Question: at which biaxial strain in the (010) plane does the mean nearest-neighbour distance of BaSn2PbS4 (C2/m) reach 2.8723 Å, within 0.0005 Å? Calculations with MACE-MPA-0 in MACE answer it. Only the settings 0, +0.5, +1 and +1.5 % are available for runs.

The first run, at 0 %, gives 2.8813 Å.

Since the first run sat at one end of the range and came out too high, only the settings on the opposite side are left. +0.5 % is next and gives 2.8788 Å.

Drawing a straight line through the last two results puts the target near +1.80 %. The run at +1.5 %, the nearest setting, gives 2.8720 Å.

The result is close enough to 2.8723 Å, and the search is complete after three runs.